Which of 8 crystals with the rock-salt structure comes to an elastic constant C11 of 112 GPa, give or take 20 GPa? To find out, TPSS calculations in VASP 6.6.1 are run for one candidate at a time. Earlier calculations give the volume per atom of each candidate, as listed in the table below.

```
candidate  volume per atom (Å³)
KI                        47.34
NaBr                      27.15
MgO                        9.46
ZrN                       12.10
SnSe                      27.48
HfN                       11.59
NaCl                      22.94
SnTe                      32.60
```

Earlier results for crystals with the rock-salt structure point to a tendency for the elastic constant C11 to be lower when the volume per atom is larger, and the search makes use of this. The crystal HfN comes first, and its elastic constant C11 turns out to be 625 GPa. The value is too high, which points to a larger volume per atom. The next choice, SnTe at 32.60 Å³, yields 123 GPa. With this the result falls inside the tolerance, which identifies the crystal that was looked for.